To find which of 9 zinc vacancies in crystals that contain selenium came to a defect formation energy of 3.69 eV, within 0.06 eV, candidates were calculated singly in the unnamed plane-wave code with r2SCAN.

Values of outward shift of the neighbours from earlier calculations were available for all candidates and are given below.

| candidate | crystal structure | defect | mean outward shift of neighbours (Å) |
|---|---|---|---|
| MgZnSeS | P3m1 | Zn vacancy (next to 3 S and 1 Se), cell of 47 atoms | 0.015 |
| Zn3TeSeS | P3m1 | Zn vacancy (next to 1 S and 3 Se), cell of 35 atoms | -0.049 |
| Zn5TeSe3S | Imm2 | Zn vacancy (site 2 of 5), cell of 29 atoms | -0.231 |
| ZnSe | R3m | Zn vacancy (site 2 of 4), cell of 31 atoms | -0.075 |
| Zn3Ga2Se6 | R3 | Zn vacancy, cell of 43 atoms | -0.381 |
| Zn5CdTeSe5 | Cm | Zn vacancy (site 3 of 5), cell of 35 atoms | -0.077 |
| Zn2BeTeSe2 | P3m1 | Zn vacancy (next to 4 Se), cell of 23 atoms | -0.072 |
| Zn2CdSe3 | P6_3mc | Zn vacancy (site 2 of 2), cell of 47 atoms | -0.044 |
| Zn2Hg3Te4Se | R3m | Zn vacancy (next to 4 Te), cell of 29 atoms | -0.117 |

The choice of candidates followed earlier results for zinc vacancies in crystals that contain selenium, in which a larger outward shift of the neighbours mostly came with a higher defect formation energy.

The search began with the Zn vacancy in ZnSe, which gave 1.96 eV. A candidate with a larger outward shift of the neighbours was needed because the result was too low. The Zn vacancy in MgZnSeS, with 0.015 Å, gave 4.58 eV. Drawing a straight line through the previous two results pointed to an outward shift of the neighbours of about -0.016 Å. Among those left, the Zn vacancy in Zn2CdSe3 (-0.044 Å) was closest. Its result was 3.65 eV. With this result the crystal sought was found, and no further candidates were calculated.